**The Young's modulus across crystals that contain magnesium: finding a match to a target**

Which of 11 crystals that contain magnesium has a Young's modulus of 43.49 GPa, to within 5.00 GPa? We calculate the Young's modulus with SevenNet-l3i5 in SevenNet 0.13.0, one candidate at a time. We already have the formation energy for each candidate from previous calculations:

| candidate | structure | formation energy (eV/atom) |
|---|---|---|
| Mg4Cd3O7 | R-3m | -1.927 |
| MgZn4CdO6 | Cm | -1.551 |
| Mg2SnPCl3 | P4/mmm | -1.111 |
| MgZnTe2 | P3m1 | -0.669 |
| Mg2GeO4 | I-42d | -2.297 |
| MgZnO2 | Pmc2_1 | -2.039 |
| MgCd2S3 | P3m1 | -0.895 |
| MgZnCdO3 | P3m1 | -1.640 |
| Mg4NbInO8 | I-4 | -2.349 |
| MgBeGe2As4 | I-4 | -0.201 |
| MgIn2GeO6 | R3 | -1.816 |

Earlier results for crystals that contain magnesium show that those with a higher formation energy mostly have a lower Young's modulus. This guides the choice of the next candidate.

For the first candidate, MgZn4CdO6, the calculation gives 95.19 GPa.

That is too high, so next we take a crystal with a higher formation energy: MgCd2S3, whose formation energy is -0.895 eV/atom. It gives 43.13 GPa.

So this crystal is the answer, matching 43.49 GPa closely enough.